This section finds the biaxial strain in the (0001) plane at which the mean nearest-neighbour distance of Si3Ge2 (R3m) comes to 2.353 Å, within 0.002 Å, using calculations with Tersoff in LAMMPS 22 Jul 2025. Calculations are available only at -2.4, -1.2, 0, +1.2 and +2.4 %.

The first run, at 0 %, gives 2.379 Å.

The value found up to this point is too high. Stretching a crystal usually moves its atoms apart, so the search moves to -2.4 %, where the result is 2.354 Å. The target is reached within the tolerance, and the search finishes here.